## Matching a wanted band gap within a set of crystals that contain silicon

Among 13 crystals that contain silicon, we look for one whose band gap is 1.91 eV, to within 0.20 eV. Each candidate is calculated separately with HSE06, using VASP. Before these calculations, the structures were relaxed with a different method, r2SCAN.

The table below lists the mean atomic mass of each candidate, which is already known.

| candidate | structure | mean atomic mass (u) |
|---|---|---|
| Si3Ge | P2_1/m | 39.22 |
| MgZn2CdSi2O8 | C2/m | 32.26 |
| WSiSn2O8 | R3m | 48.11 |
| Mg4SiGe | P4/mmm | 32.99 |
| ZnSiAsP | I2_12_12_1 | 49.84 |
| Si7GeC8 | F-43m | 22.83 |
| KScSiO4 | P6_3 | 25.16 |
| Zn2SiSnBi4 | I-4 | 139.18 |
| ZnSiO3 | R3c | 28.29 |
| TiSi2Ge4SnO16 | Pmm2 | 32.05 |
| CdCu2SiSe4 | I-42m | 72.93 |
| Si3Ge3SnC | Cm | 54.11 |
| Hf3Ti3Si4 | Amm2 | 79.14 |

The choice is guided by what earlier results show for crystals that contain silicon. Within this group, a higher mean atomic mass mostly comes with a smaller band gap.

We begin with TiSi2Ge4SnO16, which gives 3.50 eV. The result is above the target. We therefore choose a candidate with a higher mean atomic mass, namely ZnSiAsP at 49.84 u, and obtain 1.84 eV. With this, the target of 1.91 eV is met, and the search among the crystals ends.